## GaCuTeS (R3m): the strain along [0001] under uniaxial stress required for a prescribed mean nearest-neighbour distance

The aim was to find the strain along [0001] under uniaxial stress that brings the mean nearest-neighbour distance of GaCuTeS (R3m) to 2.364 Å, within a tolerance of 0.001 Å, on the basis of PBEsol calculations carried out in GPAW 26.7.0. Runs can be carried out only at -2, -1, 0, +1 and +2 %, with no intermediate settings.

At -1 %, the initial run returns 2.356 Å.
It is known that stretching a crystal usually moves its atoms apart. As the value reached so far is too low, the search moves to the side this points to, where 0 % gives 2.360 Å.
According to a linear estimate from the last two runs, the target is reached at about +1.0 %. At +1 %, the closest available setting, we find 2.364 Å.
Since this is within the tolerance, the search is complete after three runs.

The following table gathers the complete set of runs from the preceding discussion, ordered as they were made.

```
strain (%)  mean nearest-neighbour distance (Å)
-1                                        2.356
0                                         2.360
1                                         2.364
```